The aim is to identify the strain along [001] under uniaxial stress for which the volume per atom of Co3NiSi8 (I4/mmm) equals 12.314 Å³ to within 0.004 Å³. This is addressed by calculations with VASP 6.6.1 at the LDA level. Only the settings -3, -2, -1 and 0 % could be sampled in the runs.

Starting at 0 %, the calculation yields 12.374 Å³. Because stretching a crystal usually gives it more volume, and the current value is too high, the search was moved to −2 %. There, 12.316 Å³ was obtained. At −2 %, the value of 12.316 Å³ meets the target of 12.314 Å³, after two runs in total.